**A target mean nearest-neighbour distance among crystals of space group R3m**

The question is which of 14 crystals of space group R3m has a mean nearest-neighbour distance of 2.85 Å, within 0.03 Å. I calculated the mean nearest-neighbour distance with r2SCAN in the unnamed plane-wave code, one candidate at a time. The mean atomic mass is already known for every candidate:

```
candidate    mean atomic mass (u)
AlSbO3                       39.3
Ga2In2Sb3N                   93.5
TiTaCN                       63.7
LaY                         113.9
Al2AsP                       40.0
CuGePS                       49.8
MgTe                         76.0
YAuSO                        83.5
Y2O3                         45.2
Zn2Cd2TeS3                   72.4
GaInAsP                      72.6
GeTe                        100.1
Sc3ZnGaCdO8                  36.5
Sn4Se3S5                     72.7
```

Looking at earlier results for crystals of space group R3m, those with a higher mean atomic mass tend to have a larger mean nearest-neighbour distance. I used that to pick candidates.

1. The first candidate is GaInAsP, and its mean nearest-neighbour distance comes out at 2.43 Å.
2. That's too low, so next is a crystal with a higher mean atomic mass: Ga2In2Sb3N, at 93.5 u. It gives 2.49 Å.
3. Too low. Moving to a higher mean atomic mass, the next candidate is LaY (113.9 u), which gives 3.61 Å.
4. A straight-line fit to the last two points suggests a mean atomic mass of about 100.1 u. That makes GeTe (100.1 u) the best remaining pick, and it comes out at 2.81 Å.

After four runs, I have to report that the search came up empty. The results and the search rule both point to a mean atomic mass somewhere between 100.1 u and 113.9 u, and there's no untried candidate in that interval. GeTe's value of 2.81 Å was the nearest we got.